The goal is a volume per atom of 14.08 Å³ for LuNi2Si2 (I4/mmm), within 0.02 Å³. The setting varied is the biaxial strain in the (001) plane. Calculations use PET-MAD-S 1.6 in UPET 0.3.1. Runs are possible only at the following settings: -3, -2, -1 and 0 %.

A first calculation is made at 0 %. It returns 14.23 Å³. The value so far is too high. Since stretching a crystal usually gives it more volume, the next setting is taken from the side this points to. That setting is -2 %. It gives 13.92 Å³. The last two results define a straight line. This line meets the target at about -1.0 %. The next run uses the nearest setting, -1 %, and gives 14.08 Å³. This meets the tolerance. The workflow ends the search.